# Step by step: reaching a chosen ionisation energy in LiH (rock salt) by changing the thickness of a film with (110) faces

We want to find the thickness of a film with (110) faces at which LiH (rock salt) has an ionisation energy of 4.33 eV, allowing 0.02 eV either way. Each run is a calculation with PBE in VASP. Runs are available at 4.2, 7, 9.8 and 12.6 Å and at no other settings.

Our starting point is 7 Å, which gives 4.18 eV.

This falls short of the target. To find out which way to move, we make a second run at 12.6 Å, which gives 4.32 eV.

That result is close enough to 4.33 eV, and we can stop.